## Finding the biaxial strain in the (100) plane at which VCrO4 (P-42_1m) reaches a wanted volume per atom

We look for the biaxial strain in the (100) plane at which VCrO4 (P-42_1m) has a volume per atom of 10.025 Å³ (to within 0.020 Å³), using PBE in GPAW 26.7.0. Runs can be performed at -2.4, -1.2, 0, +1.2 and +2.4 %, but not at any intermediate setting.

Our first run is at -1.2 % and gives 9.840 Å³. The value we have is too low, and stretching a crystal usually gives it more volume. This places the next run at 0 %, which returns 9.934 Å³. Drawing a straight line through the latest two points puts the target near +1.2 %. At +1.2 %, the closest setting, the result is 10.018 Å³. The target is met at +1.2 %, with 10.018 Å³, after three runs.